### Finding a crystal with a given band gap among crystals that contain indium

The task is to find which of 11 crystals that contain indium has a band gap of 0.73 eV, give or take 0.06 eV. Each candidate is calculated in turn with PBEsol, using GPAW. The atomic positions and cell shapes come from an earlier relaxation with r2SCAN, a different method from the one used for the values themselves. The following table shows the mean atomic mass of each candidate, a property available before the search begins.

| candidate | structure | mean atomic mass (u) |
|---|---|---|
| ScInCd2O5 | P6_3/mmc | 52 |
| AlIn3N4 | Cm | 53 |
| In2CdSnAs3P | Cm | 90 |
| In8Te6SeS | Cmm2 | 112 |
| In8SbAs6P | Cm | 95 |
| In3SbAsP | P3m1 | 95 |
| AlGaIn4N6 | Cm | 53 |
| Zn2InCuS4 | I-42m | 55 |
| In3P2N | I-4m2 | 70 |
| AlGaInP3 | Cm | 51 |
| InBO3 | R-3c | 35 |

Earlier results for crystals that contain indium show that those with a higher mean atomic mass mostly have a smaller band gap. This trend guides the choice among the candidates.

1. We start with In3SbAsP. Its band gap is 0.00 eV.
2. Too low, so we move to a lower mean atomic mass. The choice is In3P2N, whose mean atomic mass is 70 u, and its result is 0.00 eV.
3. The last result lies below the target, which calls for a lower mean atomic mass. The candidate AlGaInP3, at 51 u, yields 1.46 eV.
4. A linear estimate from the two latest results suggests a mean atomic mass of roughly 60 u. Among those not yet tried, Zn2InCuS4 is nearest, with 55 u. Its result is 0.73 eV.

The value now falls within the accepted range around the target, so this is the crystal the search was after.